It is to be determined at which biaxial strain in the (110) plane the density of ScHfFe4 (F-43m) reaches 8.55 g/cm³, within 0.03 g/cm³. This is answered by calculations with PET-OMat-S in UPET 0.3.1. Runs are possible at the following settings only: -3, -1.5, 0, +1.5 and +3 %.

At 0 %, a value of 8.79 g/cm³ is obtained in the first run. The value obtained so far is too high. Since stretching a crystal usually lowers its density, the next run is made with +1.5 %, which gives 8.62 g/cm³. The direction of the last step was correct, but its size was too small. A further step to +3 % gives 8.47 g/cm³. No setting meets the tolerance. The target of 8.55 g/cm³ lies between the results for the neighbouring settings +1.5 % and +3 %, but neither result is close enough. The closest is +1.5 %, with 8.62 g/cm³. A straight line between the two results reaches the target at about +2.2 %.